Using SIESTA 5.4.2 with RPBE, candidates among 10 crystals of space group Amm2 that contain oxygen are calculated one by one until one has a band gap of 1.76 eV, within 0.07 eV.

Earlier calculations give the volume per atom of each candidate:

| candidate | volume per atom (Å³) |
|---|---|
| Mg2ZrTiO6 | 14.4 |
| TaNbTl6O8 | 22.6 |
| KScHf2O6 | 14.4 |
| BaSrZr2O6 | 15.2 |
| Sr3ZrHfTiO9 | 14.0 |
| KLaHf2O6 | 14.5 |
| ZrTiSn2O6 | 15.4 |
| KYHf2O6 | 14.4 |
| Ba2ZrTiO6 | 14.5 |
| KHf2BiO6 | 14.8 |

For crystals of space group Amm2 that contain oxygen, earlier results link a larger volume per atom with a smaller band gap in most cases. Candidates are picked with this in mind.

1. Run 1 is BaSrZr2O6. Result: 3.15 eV.
2. Since the value is too high, a crystal with a larger volume per atom is chosen next. This is TaNbTl6O8, with 22.6 Å³, and it gives 1.27 eV.
3. The result is below target. Next comes ZrTiSn2O6, whose volume per atom is smaller at 15.4 Å³, and it gives 1.72 eV.

Close enough to 1.76 eV, so this crystal is the answer. Stopped after three runs.